# Screening crystals of space group P4/mmm that contain carbon for a target elastic constant C13

Which of 13 crystals of space group P4/mmm that contain carbon has an elastic constant C13 of 43.5 GPa, within 5.0 GPa? Candidates are calculated one at a time with PET-MAD-S 1.6 in UPET 0.3.1. The following mean nearest-neighbour distances come from earlier calculations on the candidates.

| candidate | mean nearest-neighbour distance (Å) |
|---|---|
| TaMoC2 | 2.20 |
| Lu6ZnPbC2 | 2.54 |
| Lu6ZnInC2 | 2.54 |
| ZrHfCN | 2.31 |
| TaNbC2 | 2.24 |
| NbWCN | 2.17 |
| TaRuCN | 2.17 |
| K4Cd2CS2 | 2.87 |
| Rb4Cd2CS2 | 2.98 |
| NbMoC2 | 2.21 |
| HfWCN | 2.21 |
| VMoC2 | 2.13 |
| Li4Cd2CS2 | 2.30 |

In earlier results on crystals of space group P4/mmm that contain carbon, mean nearest-neighbour distances and elastic constants C13 mostly move in opposite directions, a larger mean nearest-neighbour distance going with a lower elastic constant C13. The search relies on this.

The search starts with VMoC2, whose elastic constant C13 comes out as 119.7 GPa. Too high. A candidate with a larger mean nearest-neighbour distance is next, Lu6ZnPbC2 (2.54 Å), which gives 42.5 GPa. This is the crystal being looked for. The search ends after two runs.